The question here concerns MgGeO3 (C2/m): what biaxial strain in the (001) plane brings its volume per atom to 10.90 Å³, give or take 0.03 Å³? Calculations with SevenNet-l3i5, carried out in SevenNet, provide the answer. For this question we are restricted to runs at -3, -1.5, 0, +1.5 and +3 %.

We begin at 0 %, where the calculation yields 10.59 Å³.

The result up to this point is too low. It is known that stretching a crystal usually gives it more volume, so the setting has to be shifted accordingly, and with +3 % the calculation gives 10.90 Å³. That is within the tolerance around the target of 10.90 Å³, which brings the search to an end.